For In2CuSnO6 (P-6m2), I searched for the biaxial strain in the (0001) plane that gives an in-plane stress of 3.375 GPa within 0.300 GPa, using calculations with PBE in VASP. The settings available to me were -1.6, -0.8, +0.8 and +1.6 %, and no others.

I started at -0.8 % and got -1.665 GPa.

The value so far was too low. Since more stretching needs more tensile stress, I moved to +1.6 %, which gave 3.207 GPa. The result is within the tolerance, which ended the search after two runs.